### Finding the pressure that gives KZnF3 (cubic perovskite) a chosen band gap

Our task is to find the pressure for which the band gap of KZnF3 (cubic perovskite) comes to 7.303 eV, allowing a deviation of 0.010 eV. The calculations are done with GLLB-SC in GPAW 26.7.0. Before these calculations, the structures had been relaxed with another method, r2SCAN. Only a fixed set of settings is available for the runs, namely 0, 3, 6 and 12 GPa.

We begin at 0 GPa and obtain 7.053 eV. We started at the edge of the range of settings. That result was too low, which left only the settings on one side as candidates. Of these, 3 GPa came next, with a result of 7.116 eV. From a linear estimate based on the last two runs, about 11.9 GPa should reach the target. The closest setting available is 12 GPa, giving 7.309 eV. The value is within the tolerance, which completes the search after three runs.